This search determines the thickness of a film with (110) faces that brings the surface energy of Si3C (Imm2) to 1.65 J/m², within 0.01 J/m². Calculations use r2SCAN and are performed in VASP 6.6.1. Runs are available only at the following settings: 6.5, 9.7, 12.9 and 16.1 Å.

At 12.9 Å, the calculated value is 1.56 J/m².
Since the value falls short of the target and a single point gives no slope, a run at 6.5 Å follows. Result: 1.65 J/m².
This meets the target within the tolerance, which concludes the search.